# Going through crystals that contain fluorine to hit a chosen band gap

Out of 11 crystals that contain fluorine, which one has a band gap of 3.33 eV, within 0.20 eV? We calculate band gap one candidate at a time with rev-vdW-DF2 in Quantum ESPRESSO 7.5.

Here's the mean atomic mass of each candidate, which we already know:

<table>
<tr><th>candidate</th><th>structure</th><th>mean atomic mass (u)</th></tr>
<tr><td>TlGeF3</td><td>P2_1/m</td><td>67</td></tr>
<tr><td>GeSnF4</td><td>P4/nmm</td><td>45</td></tr>
<tr><td>Pb2OF2</td><td>C2/m</td><td>94</td></tr>
<tr><td>TlF</td><td>Pbcm</td><td>112</td></tr>
<tr><td>SF6</td><td>Im-3m</td><td>21</td></tr>
<tr><td>AsF5</td><td>I4/m</td><td>28</td></tr>
<tr><td>NaF</td><td>rock salt</td><td>21</td></tr>
<tr><td>SrPbF4</td><td>P4/nmm</td><td>62</td></tr>
<tr><td>CdSiF6</td><td>P4/mmm</td><td>32</td></tr>
<tr><td>PtAsF</td><td>P3m1</td><td>96</td></tr>
<tr><td>SrBeF4</td><td>Pmmn</td><td>29</td></tr>
</table>

For crystals that contain fluorine, a higher mean atomic mass has mostly gone with a smaller band gap in earlier results, so that's a useful guide here. The first candidate is SrBeF4, which gives 7.20 eV. Too high. Next is Pb2OF2, whose mean atomic mass is higher at 94 u, and it gives 2.85 eV. This is too low. A crystal with a lower mean atomic mass is next. This is TlGeF3, with a mean atomic mass of 67 u. It gives 3.33 eV. So this is the crystal we were looking for.